Finding the strain along [0001] under uniaxial stress that gives MgZnSe2 (P3m1) a chosen band gap

The question here is at which strain along [0001] under uniaxial stress the band gap of MgZnSe2 (P3m1) reaches 2.648 eV, to within 0.010 eV. We answer it with HSE06@PBE calculations in GPAW. Before these calculations, the structures had been relaxed with another method, r2SCAN. Only a fixed set of settings is available for the runs, namely 0, +1.5, +3 and +4.5 %.

We begin at +1.5 % and obtain 2.579 eV.

This is too low, and a single run does not tell us which way to go. So we make a second run, at 0 %, which gives 2.642 eV. The value is within the tolerance, which completes the search after two runs.